Search over 10 crystals of space group Pmm2 that contain iridium for a density of states near the Fermi level of 1.944 states/eV per atom within 0.030 states/eV per atom. Method: LDA in FLEUR, one candidate per run. All structures had been relaxed with PBEsol first. Known mean atomic mass of each candidate:

| candidate | mean atomic mass (u) |
|---|---|
| Co3Ir | 92.3 |
| IrMo3 | 120.0 |
| AgIrWMo | 145.0 |
| Ni3Ir | 92.1 |
| CuIrWMo | 133.9 |
| AgIrW2 | 166.9 |
| IrRu3 | 123.9 |
| CuIrW2 | 155.9 |
| PtIrW2 | 188.7 |
| PtIrWMo | 166.8 |

Guide: for crystals of space group Pmm2 that contain iridium, earlier results show a lower density of states near the Fermi level mostly where the mean atomic mass is higher.

For PtIrW2, tried first, the density of states near the Fermi level comes out at 0.479 states/eV per atom. Too low. Next is Ni3Ir, whose mean atomic mass is lower (92.1 u). Result: 1.949 states/eV per atom. The answer is Ni3Ir, at 1.949 states/eV per atom, found in two runs.